The task for MoSe2 (P6_3/mmc) is to find the number of layers that brings its electron affinity to 4.027 eV, within 0.020 eV, using r2SCAN calculations in VASP 6.6.1. The geometries used here come from an earlier relaxation with PBE+D3(BJ). Only 1, 2, 3 and 5 layers are available as settings for the runs.

Starting point 3 layers yields 4.108 eV. Above target so far. To find out which way to go, the next run is at 2 layers and gives 4.017 eV. Close enough to 4.027 eV. Done after two runs.